This search looks for an effective electron mass of 0.452 mₑ, within 0.030 mₑ, among 11 crystals of three elements, calculating one candidate at a time with PBE in SIESTA 5.4.2.

The table lists the band gap for each candidate, taken from earlier calculations.

| candidate | band gap (eV) |
|---|---|
| ZrHfO4 (Pmmn) | 4.12 |
| ZrGeO4 (P-4m2) | 0.84 |
| Sc2PbSe4 (Pnma) | 1.22 |
| ZnHgS2 (P3m1) | 0.51 |
| ZrGe3O8 (C222) | 1.86 |
| CaMgCl4 (P4/mmm) | 3.32 |
| MgCd4S5 (R3m) | 1.45 |
| Be3HgS4 (Cm) | 2.02 |
| Y4N3F3 (C2) | 1.66 |
| ScAlO3 (R3c) | 4.67 |
| Zn2SeO (Cmmm) | 0.30 |

Among crystals of three elements, earlier results link a larger band gap to a larger effective electron mass in most cases. The search uses this.

The first run, on MgCd4S5, yields 0.156 mₑ. The value falls short of the target, which points to a larger band gap. ZrGe3O8, with 1.86 eV, gives 0.361 mₑ. A straight line through the last two results puts the target at a band gap of about 2.04 eV. Of the remaining candidates, Be3HgS4 comes nearest, at 2.02 eV, and gives 0.289 mₑ. Against the rule of thumb, Be3HgS4 lands further from the target. The band gap alone does not decide the outcome, and the search continues. A larger band gap should raise the result, so CaMgCl4 (3.32 eV) follows and gives 0.434 mₑ. This crystal is the one sought, and the search ends.